The question: at which strain along [0001] under uniaxial stress does the volume per atom of Si3C (P3m1) reach 14.90 Å³, within 0.01 Å³? We answer it with PBE calculations in VASP. The setting is limited to a fixed set. It can take -0.5, 0, +0.5 and +1 %, and nothing in between.

Starting at 0 % gives 14.87 Å³. The value so far is too low. Since stretching a crystal usually gives it more volume, the next setting is +0.5 %. It gives 14.90 Å³. That is close enough to 14.90 Å³. We stop here.